### Reaching a chosen density of states near the Fermi level in ScWO4 (Cmmm) by adjusting the thickness of a film with (010) faces

The target is a density of states near the Fermi level of 0.42 states/eV per atom (within 0.01 states/eV per atom) for ScWO4 (Cmmm). Calculations with MS-PBEl in VASP locate the required thickness of a film with (010) faces. Crystal structures were relaxed beforehand with r2SCAN. Runs are available at 3.5, 6.9, 10.4 and 13.9 Å and at no intermediate values.

A first calculation at 6.9 Å returns 0.56 states/eV per atom. This is too high, and one run does not indicate the direction, so a second run at 13.9 Å follows. It gives 0.43 states/eV per atom. The result agrees with the target of 0.42 states/eV per atom within the tolerance, and the search is complete.